Search over strain along [001] under uniaxial stress for a target mean nearest-neighbour distance of Ti5V3Si8 (Cmmm)

At which strain along [001] under uniaxial stress does the mean nearest-neighbour distance of Ti5V3Si8 (Cmmm) reach 2.5420 Å, within 0.0010 Å? Calculations with PBEsol in SIESTA 5.4.2 are used to find it. Runs are possible at 0, +1, +2 and +3 % only.

The search begins at 0 %, which gives 2.5349 Å. The search moves to +1 %, because the value is too low and stretching a crystal usually moves its atoms apart. At +1 % the result is 2.5413 Å. This matches the target within tolerance. Two runs in total.